### Finding a target density of states near the Fermi level among crystals that contain mercury

We search 8 crystals that contain mercury for a density of states near the Fermi level of 0.516 states/eV per atom, within 0.020 states/eV per atom, running LDA in VASP 6.6.1 on a single candidate at each step. All calculations use structures relaxed beforehand with PBEsol.

For all candidates, the mean atomic mass is available beforehand, as listed below.

\begin{tabular}{lrr}
\hline
candidate & structure & mean atomic mass (u) \\
\hline
Hg2AsI & P3m1 & 151 \\
Hg3As2 & Pn-3m & 150 \\
NaHg & Cmcm & 112 \\
Hg2TeS & Pmmn & 140 \\
CdHg3Te3Se & P4/mmm & 147 \\
MnHgSeS & R3m & 92 \\
NaScCdHg & P4mm & 95 \\
Sc6AlHgC2 & P4/mmm & 52 \\
\hline
\end{tabular}

For crystals that contain mercury, earlier results indicate that the mean atomic mass and the density of states near the Fermi level mostly move in opposite directions. The search therefore picks candidates by their mean atomic mass. We start with Sc6AlHgC2, which gives 0.779 states/eV per atom. To bring the result down toward the target, we choose a higher mean atomic mass: NaScCdHg with 95 u, giving 0.761 states/eV per atom. Since the value is too high, the next choice is CdHg3Te3Se, with a higher mean atomic mass of 147 u. The calculation returns 0.514 states/eV per atom. That identifies the crystal in question, which ends the search after three runs.